Which biaxial strain in the (10-10) plane brings the volume per atom of Be (hcp) to 7.618 Å³? We accept results within 0.020 Å³. Each run is done with Quantum ESPRESSO at the PBEsol level. Runs can be done at -1.5, -0.75, 0, +0.75 and +1.5 % and nowhere else. Any answer has to come from one of these settings.

We start at 0 %. The result is 7.827 Å³. The search stands at a value that is too high. It is known that stretching a crystal usually gives it more volume. Following that, the next setting is -1.5 %. It gives 7.620 Å³. This matches 7.618 Å³ within the tolerance. No further runs are needed.